# Finding a chosen minimum direct gap among crystals that contain sulfur

This entry searches 14 crystals that contain sulfur for one with a minimum direct gap of 1.23 eV, within 0.04 eV. Each candidate is calculated in turn with G0W0@PBEsol in VASP. All calculations start from structures that had already been relaxed with rev-vdW-DF2.

Below is the mean atomic mass of each candidate, known beforehand.

```
candidate        mean atomic mass (u)
SnPbSeS (Pm)                    109.2
ZnPbSeS (P3m1)                   95.9
Ge4Se3S (Pm)                     69.9
GeS (Pnma)                       52.3
Ge2Sn2Se3S (Pm)                  81.5
MgSnS2 (P4mm)                    51.8
Ge4TeSeS2 (Pm)                   70.2
MoSeS (P6_3mc)                   69.0
GeSnSeS (Pm)                     75.6
BiSCl (P6_3mc)                   92.2
Ge4TeSe2S (Pm)                   76.0
GeSnS2 (P2_1/m)                  63.9
WMo3Te4S4 (Pm)                   92.5
Ge3SnS4 (Pm)                     58.1
```

In earlier results for crystals that contain sulfur, the ones with a higher mean atomic mass mostly had a smaller minimum direct gap. This serves as a guide for the search.

Starting with MoSeS, the calculation gives 2.03 eV. To bring the value down, a crystal with a higher mean atomic mass is needed. ZnPbSeS, with a mean atomic mass of 95.9 u, gives 0.95 eV. Drawing a straight line through the two latest results, the target should lie near a mean atomic mass of 88.9 u. The closest remaining candidate is BiSCl (92.2 u), which yields 2.35 eV. A linear estimate from the last two results points to a mean atomic mass of about 95.2 u. WMo3Te4S4, at 92.5 u, is the nearest of those left, and its result is 1.24 eV. That is close enough to 1.23 eV, which makes this the crystal the search was after.